We look among 10 crystals that contain aluminium for an entropy at 298 K of 11 J/(K·mol of atoms) within 1 J/(K·mol of atoms), calculating one candidate after another with r2SCAN in VASP.

The mean atomic mass, already known, is listed for each candidate:

```
candidate      structure  mean atomic mass (u)
Al2O3               C2/m                  20.4
Al2SbAs              R3m                  62.7
BaSrNbAlO6         F-43m                  44.1
Ba2NbAlO6          Fm-3m                  49.1
AlGa3O6               R3                  33.2
Al2Cu             I4/mcm                  39.2
AlNi                Pmmn                  42.8
VAlO4               Cmcm                  23.7
AlMo                Cmmm                  61.5
Al2Pd       antifluorite                  53.5
```

In earlier results for crystals that contain aluminium, mean atomic masses and entropies at 298 K mostly rise together, a higher mean atomic mass going with a higher entropy at 298 K. This guides the choice. Start with AlNi: 25 J/(K·mol of atoms). To come down, the search turns to a lower mean atomic mass: Al2O3 (mean atomic mass 20.4 u) yields 11 J/(K·mol of atoms). This matches 11 J/(K·mol of atoms) within the tolerance, so this crystal is the one looked for.